## Worked example: the biaxial strain in the (110) plane at which MgO (rock salt) reaches a given mean nearest-neighbour distance

We wish to know the biaxial strain in the (110) plane at which the mean nearest-neighbour distance of MgO (rock salt) comes to 2.142 Å, give or take 0.002 Å. Calculations with PET-OMat-S, carried out in UPET 0.3.1, will settle the question. The calculations can be carried out only at the following settings: 0, +1.2, +2.4 and +3.6 %.

At +2.4 % the calculation gives 2.145 Å. As the current value is too high and stretching a crystal usually moves its atoms apart, the search moves to +1.2 %. This gives 2.136 Å. The search therefore ends without a setting that satisfies the tolerance. Settings +1.2 % and +2.4 % are neighbours and their results bracket 2.142 Å, yet both miss it by too much. The best we can offer is +2.4 %, with 2.145 Å, and a linear estimate puts the target at about +2.0 %.